Calculations with rigid-ion Morse in LAMMPS are used to identify, among 9 crystals that contain oxygen, a crystal with a Debye temperature of 735 K, within 20 K. Candidates are taken one at a time.

For each candidate, the volume per atom has been determined in earlier calculations:

| candidate | structure | volume per atom (Å³) |
|---|---|---|
| MgZnSn2O6 | Pmc2_1 | 11.0 |
| GeO2 | Pbcn | 9.3 |
| SnO2 | P4_2/mnm | 12.0 |
| TiSiO4 | I-4m2 | 10.2 |
| MgZn5O6 | P3m1 | 11.7 |
| Ba2SrO3 | Cmcm | 19.6 |
| SnSiO4 | Pmma | 22.4 |
| BaSnO3 | R-3 | 16.2 |
| Mg4ZnNi3O8 | P-6m2 | 11.1 |

In selecting candidates, use was made of the observation that crystals that contain oxygen with a larger volume per atom mostly have a lower Debye temperature, according to earlier results.

For the first candidate, SnO2, the Debye temperature comes out as 593 K. This result is too low, so a crystal with a smaller volume per atom is taken next: GeO2, with 9.3 Å³. It gives 748 K. As the result lies within the tolerance, the search ended with this crystal.